We seek the strain along [100] under uniaxial stress at which the transverse strain of AlInAsP (Pmm2) comes to 0.6 %, within 0.1 %. Each run is a calculation with PBEsol in GPAW. Runs are possible at -2, -1, +1 and +2 % and at no other setting.

We begin at +1 %. The result is -0.3 %. The current value is too low. Since a crystal that is stretched in one direction usually shrinks across it, the setting should move accordingly. The next run uses -1 %. Its value is 0.3 %. A linear estimate from the last two runs puts the target near -2.0 %. We run at -2 %, the closest available setting, and obtain 0.6 %. The result falls within the tolerance around the target. The search is complete after three runs.

The runs discussed so far are summarised in the table below, in the sequence in which they were performed.

| strain (%) | transverse strain (%) |
|---|---|
| 1 | -0.3 |
| -1 | 0.3 |
| -2 | 0.6 |